Which of 12 crystals of space group R32 has a band gap of 4.37 eV, within 0.20 eV? We calculate the band gap one candidate at a time with HSE06 in VASP 6.6.1. All crystal structures had been relaxed with PBE before these calculations.

Each candidate's mean atomic mass is given here:

| candidate | mean atomic mass (u) |
|---|---|
| CaZrAl2O6 | 28.1 |
| Sc4S3O3 | 32.4 |
| LaLuSc2O6 | 50.0 |
| Sc4Se3O3 | 46.5 |
| SnO2 | 50.2 |
| ZrAl2PbO6 | 44.8 |
| ScInO3 | 41.6 |
| K3ZnHg2Sb3 | 105.5 |
| YScAl2O6 | 28.4 |
| LaGa3B4O12 | 29.2 |
| ScGa3B4O12 | 24.5 |
| YGa3B4O12 | 26.7 |

In crystals of space group R32, a smaller band gap mostly goes with a higher mean atomic mass, according to earlier results. This guides the search.

We start with ScGa3B4O12, which gives 5.60 eV. Too high. Next is ScInO3, whose mean atomic mass is higher, at 41.6 u. The result is 4.34 eV. The result meets the target of 4.37 eV, so this is our crystal.